The question is which biaxial strain in the (111) plane gives Y2Ti2O7 (Fd-3m) a volume per atom of 11.42 Å³, within 0.02 Å³. It was answered by calculations with PBEsol in the unnamed plane-wave code. Calculations are available only at the following settings: -1.6, -0.8, 0, +0.8 and +1.6 %.

At +0.8 %, the starting point, the result is 11.64 Å³. The value so far is too high. Since stretching a crystal usually gives it more volume, the next setting to try is 0 %, which gives 11.52 Å³. A straight line through the last two runs reaches the target at about -0.67 %. The nearest available setting is -0.8 %, which gives 11.41 Å³. That is close enough to the target of 11.42 Å³, and the search ends.